Search over biaxial strain in the (001) plane for a set volume per atom in AlGa6InN8 (P-42m)

This entry looks for the biaxial strain in the (001) plane at which AlGa6InN8 (P-42m) has a volume per atom of 12.34 Å³, within 0.03 Å³. The runs use PBE in Quantum ESPRESSO. Calculations can be run at -2.4, -1.2, 0, +1.2 and +2.4 % and at no other settings.

At 0 %, the first result is 12.09 Å³. The last result was too low. The choice of the next setting follows from the fact that stretching a crystal usually gives it more volume. That setting is +2.4 %. It yields 12.34 Å³. This lies close enough to the target of 12.34 Å³. The search stops after two runs.